The question is which of 10 point defects in crystals that contain tungsten has a gap between filled and empty levels within 0.02 eV of 0.13 eV. PBE calculations in the unnamed code are done for one candidate at a time. For each candidate, the distance to the site's neighbours is already known from earlier calculations and is shown in the table.

```json
[
  {"candidate": "WSiO4", "crystal structure": "I-4m2", "defect": "Al-doped, cell of 24 atoms", "mean distance to neighbours (Å)": 1.7556},
  {"candidate": "WS2", "crystal structure": "–", "defect": "Mo-doped, sheet, cell of 36 atoms", "mean distance to neighbours (Å)": 2.4201},
  {"candidate": "WTeSe", "crystal structure": "–", "defect": "Cl-doped, sheet, cell of 36 atoms", "mean distance to neighbours (Å)": 2.4857},
  {"candidate": "WMoSe2S2", "crystal structure": "–", "defect": "Bi-doped, sheet, cell of 36 atoms", "mean distance to neighbours (Å)": 2.9061},
  {"candidate": "WSi2", "crystal structure": "P6_222", "defect": "Ga-doped, cell of 27 atoms", "mean distance to neighbours (Å)": 2.6627},
  {"candidate": "NbWTe4", "crystal structure": "–", "defect": "P-doped, sheet, cell of 36 atoms", "mean distance to neighbours (Å)": 2.4840},
  {"candidate": "WMoSi4", "crystal structure": "P2", "defect": "Nb-doped, cell of 36 atoms", "mean distance to neighbours (Å)": 2.6493},
  {"candidate": "MgZnW2O8", "crystal structure": "P2", "defect": "P-doped, cell of 24 atoms", "mean distance to neighbours (Å)": 1.7657},
  {"candidate": "W3MoO12", "crystal structure": "P4", "defect": "8.33% N", "mean distance to neighbours (Å)": 1.7899},
  {"candidate": "WSeS", "crystal structure": "–", "defect": "P-doped, sheet, cell of 36 atoms", "mean distance to neighbours (Å)": 2.4108}
]
```

For point defects in crystals that contain tungsten, earlier results indicate that the gap between filled and empty levels is mostly smaller when the distance to the site's neighbours is larger. This rule guided the next choice. Cl-doped WTeSe is calculated first. Its gap between filled and empty levels is 0.00 eV. The value is below the target, and P-doped WSeS, with a smaller distance to the site's neighbours of 2.4108 Å, is tried next. It gives 0.13 eV. The result matches the target of 0.13 eV, so this is the crystal sought. The search took two runs.